To find the pressure that brings the band gap of Pb5Te2SeS2 (I4mm) to 0.527 eV (tolerance 0.009 eV), we ran a series of LDA calculations in PySCF. Prior to these calculations, all structures were relaxed with r2SCAN. Only the settings 0, 0.5, 1, 1.5 and 2 GPa are accessible in the present set of runs.

A first calculation at 0 GPa results in 0.555 eV. 1 GPa was tried next, because the first run, made at the end of the range of settings, gave a value that was too high and left candidates on one side only. It gave 0.492 eV.

At 0.5 GPa, the setting closest to the linear estimate of 0.44 GPa, the result is 0.533 eV. This lies within the tolerance, and the search for 0.527 eV ended after three runs.